Calculations with PET-OMAD-S, run in UPET, were used to find the pressure that brings the Debye temperature of ZnO (wurtzite) to 347.8 K, allowing a deviation of 3.0 K. For this question the available runs cover 0, 4, 8 and 12 GPa only.

Starting at 12 GPa, the calculation gives 318.4 K. The opening run sat at the end of the available range and fell short of the target. Only one direction is left to try, so 8 GPa follows, with a result of 347.5 K. With this the result falls inside the tolerance, so no further runs are needed.